Minimum optical phonon frequency of CoSe (NiAs type) as a function of pressure

At which pressure does the minimum optical phonon frequency of CoSe (NiAs type) reach 90.3 cm⁻¹, within 1.0 cm⁻¹? PET-OMat-S calculations in UPET 0.3.1 are used to find out. Runs are available only at 0, 2, 4 and 8 GPa.

At 8 GPa, the starting point, the result is 111.8 cm⁻¹.
The starting run, at the edge of the range, returned a value above the target. This leaves settings on a single side. The run with 4 GPa follows and yields 99.0 cm⁻¹.
A linear estimate from the last two runs puts the target near 1.3 GPa. The closest setting available is 2 GPa, and it yields 90.4 cm⁻¹.
The search is complete after three runs, since this value is within the tolerance.